## On the pressure needed for a given lattice parameter c in RbTe2Se6 (R-3m)

To find the pressure that brings the lattice parameter c of RbTe2Se6 (R-3m) to 23.6951 Å within 0.0400 Å, runs with PBEsol in the unnamed code are made at several settings. Runs could be performed at 0, 1, 2 and 3 GPa and at no other settings.

A first calculation at 0 GPa gives 23.9351 Å. Here the value was too high, and pressure usually shortens the lattice parameters. The next setting chosen on that basis was 2 GPa, giving 23.4424 Å. A straight line through the last two runs reaches the target at about 1.0 GPa. The nearest available setting is 1 GPa, which gives 23.6832 Å. That result is within the tolerance, and no further runs were needed.